Share of F replaced by Cl and the density of LuYF6 (Fm-3m)

The task is to find the share of F replaced by Cl that brings the density of LuYF6 (Fm-3m) to 2.87 g/cm³. A deviation of up to 0.05 g/cm³ is accepted. We use PBEsol in GPAW. We can compute results at 0, 33.3, 50, 83.3 and 100 %, and at no other setting.

The first run, at 33.3 %, gives 3.59 g/cm³. The value is too high. A single run gives no direction, so we try 50 %. The result is 3.41 g/cm³. The step helped but was too small. Going on to 83.3 % gives 3.04 g/cm³. A linear estimate from the last two runs points to about 99 %. We run the closest setting, 100 %, and get 2.88 g/cm³. The target of 2.87 g/cm³ is reached at 100 %, with 2.88 g/cm³.